## Finding the share of Zr replaced by V that gives ZrB2 (P6/mmm) the right entropy at 298 K

The question is which share of Zr replaced by V gives ZrB2 (P6/mmm) an entropy at 298 K of 12.30 J/(K·mol of atoms), within a tolerance of 0.10 J/(K·mol of atoms). Each step is a calculation with PET-OMAD-S, carried out in UPET. Runs are available at 0, 33.3, 66.7 and 100 % and at no other settings.

The first run, at 66.7 %, gives 11.37 J/(K·mol of atoms). Since the value is too low and the direction is not yet known, a second run is made at 100 %. It yields 10.67 J/(K·mol of atoms). A straight line through the last two runs reaches the target at about 22 %. The nearest available setting is 33.3 %, which gives 12.02 J/(K·mol of atoms). The last step went the right way but not far enough, so the next run goes further, to 0 %. It gives 12.74 J/(K·mol of atoms). The search closes without a match. The target of 12.30 J/(K·mol of atoms) lies between the results for 0 % and 33.3 %, two adjacent settings, but both miss by more than the tolerance allows. Of the pair, 33.3 % comes nearest with 12.02 J/(K·mol of atoms). Interpolating linearly between them puts the target at about 20 %.